The effective electron mass of crystals that contain magnesium: a search for a given value

Among 15 crystals that contain magnesium, a crystal with an effective electron mass of 0.06 mₑ, within 0.01 mₑ, was sought. Candidates were calculated one after another with LDA in FLEUR. The structures used here had previously been relaxed with PBE. The minimum direct gap of each candidate was already known from earlier calculations and is listed below.

| candidate | structure | minimum direct gap (eV) |
|---|---|---|
| Mg3Te2Se | P3m1 | 1.61 |
| Mg2PbSe2S | P-3m1 | 1.37 |
| Mg2PI | P3m1 | 1.92 |
| Mg3ZnO4 | Pm-3m | 3.09 |
| MgO | rock salt | 4.41 |
| Mg2Cd2TeSe3 | P3m1 | 0.67 |
| Mg2PCl | P3m1 | 1.53 |
| MgO | wurtzite | 3.30 |
| MgPb2Te2Se | P-3m1 | 0.65 |
| MgZnSe2 | P3m1 | 1.31 |
| Mg2PBr | P3m1 | 1.60 |
| Mg3HgS4 | P3m1 | 1.07 |
| MgZnTe2 | P-4m2 | 1.27 |
| MgCd2TeSe2 | P3m1 | 0.43 |
| Mg3GeO4 | Cmmm | 2.25 |

Previous results for crystals that contain magnesium indicated that the minimum direct gap and the effective electron mass mostly rose together, with a larger minimum direct gap usually meaning a larger effective electron mass. This informed the selection.

The calculation for Mg3Te2Se, the first candidate, gave 0.18 mₑ.

The result was too high. A candidate with a smaller minimum direct gap was therefore chosen, MgPb2Te2Se at 0.65 eV, and it gave 0.23 mₑ.

The result for MgPb2Te2Se moved away from the target, against the rule of thumb, which showed that the minimum direct gap was not all that mattered. The search was continued. Since the result was too high, the next candidate was chosen with a smaller minimum direct gap. This was MgCd2TeSe2 (0.43 eV), which gave 0.06 mₑ.

The search therefore ended with this crystal, which came within the tolerance of the target.